We seek the pressure at which the mean nearest-neighbour distance of HfAlWC (P-6m2) reaches 2.3477 Å within 0.0010 Å, using calculations with PET-OMat-S in UPET. The accessible settings are limited to 0, 2, 4 and 8 GPa.

At 0 GPa, the first run yields 2.3546 Å. The result is too high. It is known that pressure usually brings the atoms closer together, which points to 4 GPa. The run at 4 GPa gives 2.3401 Å. A linear estimate from the last two runs puts the target at about 1.9 GPa. The nearest setting available is 2 GPa, which gives 2.3472 Å. This is within tolerance of the target, and the search ends.